Target: minimum direct gap of 3.0 eV (tolerance 0.1 eV). Candidates: 11 crystals that contain gallium. Method: GLLB-SC, GPAW, one candidate per run. The calculations use structures previously relaxed with HSE06.

Mean atomic mass is already known for each candidate:

| candidate | mean atomic mass (u) |
|---|---|
| GaInAsP (Pmm2) | 72.6 |
| AgGaS2 (I-42d) | 60.4 |
| Ga2Se3 (Cc) | 75.3 |
| Ga2Te5 (I4/m) | 111.1 |
| GaN (zinc blende) | 41.9 |
| GaCuTe2 (I-42d) | 97.1 |
| AlGa2N3 (P3m1) | 34.7 |
| AlGa4InN6 (Cmmm) | 42.1 |
| GaInP2 (P3m1) | 61.6 |
| GaCd2CuS4 (I-42m) | 60.8 |
| GaCuO2 (R-3m) | 41.3 |

The choice of the next candidate follows a trend seen in earlier results for crystals that contain gallium: a higher mean atomic mass mostly comes with a smaller minimum direct gap. For GaCd2CuS4, the first candidate, the calculation gives 2.0 eV. The result falls short of the target. The next choice, GaCuO2, has a lower mean atomic mass of 41.3 u and gives 3.0 eV. The result matches 3.0 eV, so this crystal is the one sought. The search ends after two runs.